The aim was to find the pressure at which the change in volume per atom of BaO (NiAs type) reached -11.5 %, within 0.5 %. This was answered with PBEsol calculations in VASP 6.6.1. Only the settings 4, 8, 12 and 16 GPa were available for the runs.

The run at 16 GPa came first and gave -14.0 %. With the first run already at the end of the available settings and its result too low, only one side was left to search. The run at 8 GPa followed and gave -8.3 %.

From the last two runs, a linear estimate pointed to about 12.5 GPa. At 12 GPa, the nearest setting available, the result was -11.4 %. The result fell within the tolerance, and no further runs were needed.